Problem: at which strain along [100] under uniaxial stress does the volume per atom of Cd4TeSe2S (Pmm2) reach 28.699 Å³, within 0.020 Å³? I answer this with PET-OMAD-S calculations in UPET 0.3.1. Only the following settings can be computed: -3, -1.5, 0, +1.5 and +3 %.

I start at 0 %, which gives 28.594 Å³. With the value too low, I use the fact that stretching a crystal usually gives it more volume and pick +3 % next. This gives 28.813 Å³. From the last two points, a straight line gives roughly +1.4 %. The closest setting I can use is +1.5 %, and it gives 28.712 Å³. The result lies within the tolerance, and I end the search.

For reference, here are all the runs described above, in the order they were carried out.

| strain (%) | volume per atom (Å³) |
|---|---|
| 0 | 28.594 |
| 3 | 28.813 |
| 1.5 | 28.712 |